Goal: among 12 crystals of space group C2/m, a crystal with a formation energy of −1.496 eV/atom (within 0.060 eV/atom). Each candidate was run singly with PBE+U in VASP 6.6.1. Known beforehand, the mean atomic mass of each candidate is listed below.

| candidate | mean atomic mass (u) |
|---|---|
| La4CoO7 | 60.55 |
| Fe3Bi2SbO9 | 56.75 |
| MnPbBiO5 | 68.89 |
| Gd3LuMn2Ga6 | 97.91 |
| Mn5Co2SbO12 | 35.32 |
| V2FeNiO8 | 28.70 |
| Na3Fe3TeO8 | 32.81 |
| Na4V2NiO6 | 26.81 |
| VNi3AsO8 | 33.07 |
| RbKMnF5 | 34.31 |
| Rb2CoSe2O6 | 43.98 |
| CsLi7Fe2O6 | 24.32 |

Previous results for crystals of space group C2/m had shown that the formation energy was mostly higher where the mean atomic mass was higher. This was used to pick candidates.

The search began with VNi3AsO8. Result: −1.713 eV/atom. Below target, so the search went to Mn5Co2SbO12, whose mean atomic mass of 35.32 u is higher. Result: −1.724 eV/atom. For Mn5Co2SbO12, the result moved away from the target, against the expected trend. The mean atomic mass alone did not settle it. The search was continued. Result too low. Moved to a higher mean atomic mass with Fe3Bi2SbO9 (56.75 u): −1.671 eV/atom. To bring the value up toward the target, a higher mean atomic mass was tried: La4CoO7, at 60.55 u, which gave −3.410 eV/atom. The run on La4CoO7 did not follow the rule of thumb and took the result away from the target. Other factors besides the mean atomic mass were at work. The search went on. Since the value was too low, the next candidate needed a higher mean atomic mass. Gd3LuMn2Ga6, at 97.91 u, was run and gave −0.454 eV/atom. Result too high. Moved to a lower mean atomic mass with MnPbBiO5 (68.89 u): −1.532 eV/atom. The value fell within the tolerance, so the search ended with this crystal.